### Using biaxial strain in the (110) plane to adjust the volume per atom of SrTaO3 (cubic perovskite)

Calculations with AM05 in SIESTA are used to answer one question: at which biaxial strain in the (110) plane does SrTaO3 (cubic perovskite) reach a volume per atom of 13.35 Å³, within 0.04 Å³? Only a fixed set of settings can be run: 0, +1.5, +3 and +4.5 %.

The search begins at +3 %, and this run gives 13.43 Å³. Here the result is too high. Since stretching a crystal usually gives it more volume, we can tell where to look rather than guess. The next run uses 0 %, and it yields 13.00 Å³.

With the target between the results at 0 % and +3 %, the obvious next step is +1.5 %. It yields 13.21 Å³. We have now tried +1.5 % and +3 %, which sit next to each other among the settings. Their results lie on either side of 13.35 Å³, but neither is close enough. The best we can report is +3 %, with 13.43 Å³. A straight line between the two points meets the target at roughly +2.5 %.